We sought the share of Al replaced by Cd at which the lattice parameter c of Al2PN (P3m1) reaches 6.042 Å to within 0.030 Å, using PBE calculations in VASP. Runs are available at 0, 5.56, 12.5 and 25 % and at no other settings.

We began at 0 %, which yielded 5.791 Å.

An extreme setting was used for the first run, and its value fell short of the target. The remaining candidates therefore all lay to one side of it. Moving to 5.56 % gave 5.899 Å.

From a linear estimate through the last two runs, the target should be reached at roughly 12.9 %. At 12.5 %, the closest accessible setting, the value was 6.024 Å.

The result is within the tolerance, and no further runs were needed. In total the search took three runs.